Which pressure gives HfNb4N5 (I4/mmm) the wanted volume per atom

The goal is the pressure at which HfNb4N5 (I4/mmm) has a volume per atom of 10.6 Å³, to within 0.1 Å³. Runs use PBE in Quantum ESPRESSO 7.5. The calculations can be run at 0, 3, 6 and 12 GPa and at no other settings.

The first run, at 0 GPa, gives 11.0 Å³. The value so far is too high. Since pressure lowers the volume per atom, the next setting is 3 GPa, which gives 10.9 Å³. A straight line through the two latest runs hits the target near 12.0 GPa, so the next run is at 12 GPa. It gives 10.6 Å³. With this result inside the tolerance, the search is complete.